Which of these 16 crystals that contain zinc has a bulk modulus of 49.54 GPa, within 4.00 GPa? The bulk modulus is calculated with PET-OMat-S in UPET, one candidate at a time. The volume per atom of every candidate is already known from earlier calculations:

| candidate | structure | volume per atom (Å³) |
|---|---|---|
| ZnCuS2 | C2/m | 17.065 |
| Sr2ZnP2 | Ibam | 25.370 |
| Zn2CdS3 | P6_3mc | 22.112 |
| LiCe2ZnIn2 | P-6m2 | 23.657 |
| TiZnIn2N4 | P-6m2 | 13.637 |
| Zn4HgTe5 | I-4 | 30.858 |
| Zn3GaNi3As | Amm2 | 13.238 |
| ZnCd2Te2Se | Imm2 | 31.781 |
| ZrZnAl2N4 | Pm | 12.262 |
| Zn2AuIrGe2 | R3m | 18.498 |
| Zn4TeS3 | P3m1 | 22.394 |
| MnZnAlCu | P4mm | 13.189 |
| GdZn2AgPt2 | Imm2 | 17.577 |
| Li2Zn | P6/mmm | 15.246 |
| Zn2Pt | antifluorite | 17.820 |
| Zn4Hg2Te4SeS | C2 | 29.183 |

Among crystals that contain zinc, a larger volume per atom has mostly gone with a lower bulk modulus in earlier results, and the search uses that as a guide. A first calculation for ZnCuS2 gives a bulk modulus of 62.54 GPa. The result is above the target, so the next candidate should have a larger volume per atom. Zn2AuIrGe2, with 18.498 Å³, comes out at 95.46 GPa. Against the rule of thumb, Zn2AuIrGe2 moved the result away from the target. The volume per atom clearly isn't the whole story, so the search goes on. Since that is too high, we pick Sr2ZnP2, whose volume per atom is larger at 25.370 Å³. Its result is 48.37 GPa. That matches the target of 49.54 GPa, so the search ends here.